At which biaxial strain in its plane does the density of states near the Fermi level of Ti2Te3S (single layer) reach 0.732 states/eV per atom, within 0.006 states/eV per atom? Calculations with PBEsol in VASP answer this. Results can be obtained at -3, -1.5, 0 and +1.5 % only.

A first calculation at −1.5 % yields 0.678 states/eV per atom.

The result is too low, and one run cannot show the direction. So the next run is at +1.5 %, which gives 0.610 states/eV per atom.

A linear estimate from the last two runs puts the target at about −3.9 %. The closest setting on offer is −3 %. It gives 0.732 states/eV per atom.

This is within the tolerance of the target. The search ends with three runs in total.

The runs, in the order in which they were made, are as follows.

```
strain (%)	DOS within 0.2 eV of the Fermi level (states/eV per atom)
-1.5	0.678
1.5	0.610
-3	0.732
```